**NbVO5 (Cm) and its minimum direct gap: a scan of biaxial strain in the (001) plane**

At which biaxial strain in the (001) plane does the minimum direct gap of NbVO5 (Cm) come to 3.206 eV, within 0.020 eV? Calculations with HSEsol, run in VASP, are used to find out. All structures used here had previously been relaxed with PBEsol. The settings open to calculation are limited to -1.6, -0.8, 0, +0.8 and +1.6 %.

A first run at 0 % yields 3.384 eV.

Too high, but with only one point the direction is unclear. A second run at -1.6 % gives 3.524 eV.

A linear estimate from the last two runs puts the target at roughly +2.03 %. The closest setting available is +1.6 %, and it gives 3.210 eV.

The result is within the tolerance, and no further runs are needed.